### The minimum direct gap of CO2 (Pnma) as a function of pressure

This search seeks the pressure for which CO2 (Pnma) has a minimum direct gap of 6.543 eV, with a tolerance of 0.008 eV. Each run is an LDA calculation performed in GPAW 26.7.0. The crystal structures used in these calculations had previously been relaxed with HSE06+D3. Within this study, a crystal can be evaluated at 0, 1, 1.5 and 2 GPa only.

The initial setting is 0 GPa. This gives 6.423 eV.

The initial calculation was made at an extreme setting and produced a value below the target. This leaves only settings on one side, and the search proceeds to 1 GPa, for which the result is 6.511 eV.

A linear estimate from the last two runs places the target near 1.36 GPa. The closest setting available is 1.5 GPa, which yields 6.545 eV.

This agrees with the target of 6.543 eV within the tolerance, and the search ends after three runs.